At which share of Zr replaced by Hf does the longitudinal speed of sound of Zr2Si2SeS (P4mm) come to 5.7 km/s, to within 0.1 km/s? This is answered here by PET-OMAD-S calculations using UPET 0.3.1. Runs are limited to the following settings: 0, 25, 50, 75 and 100 %.

Starting at 100 %, the calculation yields 5.2 km/s. The first run was made at an extreme of the available settings, and the value obtained was too low. Only the settings on one side therefore remain, and 75 % is taken next. It gives 5.4 km/s. The last step went in the right direction but not far enough, so 50 % is tried next. It gives 5.7 km/s. The target of 5.7 km/s is thus reached within the tolerance, and the search ends here.